### Which of the crystals that contain lead reaches the target formation energy

We ask which of 13 crystals that contain lead has a formation energy of -1.01 eV/atom, within 0.06 eV/atom, and calculate the formation energy one candidate at a time with rev-vdW-DF2 in Quantum ESPRESSO.

Each candidate already has a calculated volume per atom, shown in the table.

```
candidate	structure	volume per atom (Å³)
Si5SnPbC5	P3m1	13.7
GePb2C	P3m1	24.1
Pb3Te2Se	P-3m1	32.8
BePb4Se4S	I4mm	26.8
ZnPbSeS	P-6m2	29.2
PbIBr	P3m1	38.7
PbSb2Te4	R-3m	33.2
Cu2SnPbTe5	P3m1	27.5
GePb3C2	P3m1	23.1
PbSe	P6_3/mmc	35.9
Ge3PbTe2SeS	Pm	26.5
TiPbSeC	R3m	24.6
GePbPBr	Pmn2_1	25.6
```

Earlier results for crystals that contain lead show that those with a larger volume per atom mostly have a lower formation energy. This guides the choice of candidates.

The search starts with PbSb2Te4 and yields -0.20 eV/atom. Too high. The next candidate, PbIBr, has a larger volume per atom (38.7 Å³) and yields -1.03 eV/atom. That matches the target of -1.01 eV/atom, and the search stops after two runs.